We want to know at which biaxial strain in the (001) plane the density of AlRu (CsCl type) comes to 8.09 g/cm³, give or take 0.01 g/cm³. The calculations were done with PBE in VASP. I should say that runs are possible at -3, -2, -1 and 0 % and at nothing in between.

The first run, at 0 %, gave 7.84 g/cm³. Up to now the value is too low. It is known that stretching a crystal usually lowers its density. Following that, the search moves on to -1 %, where the result is 7.93 g/cm³. Drawing a straight line through the last two results puts the target at roughly -2.8 %. The closest setting I could use was -3 %, and it gave 8.09 g/cm³. That meets the target within the tolerance, so there was no need to go further. In all, the search used three runs.